The task is to find the share of Ga replaced by Al at which ScGa3O6 (Cm) has a formation energy of -2.8048 eV/atom, to within 0.0400 eV/atom. The formation energy is calculated with PBEsol in the unnamed code. We are restricted to runs at 0, 33.3, 66.7 and 100 %.

Starting at 0 %, we obtain -2.2801 eV/atom. Next comes 66.7 %, which gives -2.8236 eV/atom. It is chosen because the first run, made at the extreme setting, gave a value that was too high, so only settings on the opposite side are left to try.

The search is therefore complete after two runs, with the result within the tolerance. Interpolated between the runs, the value would equal -2.8048 eV/atom at about 64.4 %.